Calculations with r2SCAN, run in GPAW 26.7.0, were set up to find the pressure at which the volume per atom of GaIn3Te4 (I422) reached 30.6 Å³, give or take 0.1 Å³. Only a fixed set of settings was available for the simulations: 0, 0.5, 1 and 1.5 GPa.

The initial run was made at 0 GPa and gave 31.9 Å³. With the current value too high, the search drew on a basic fact: pressure lowers the volume per atom. Following it, the next run was made at 1 GPa and gave 30.6 Å³. With that, the target of 30.6 Å³ was met, and the search stopped.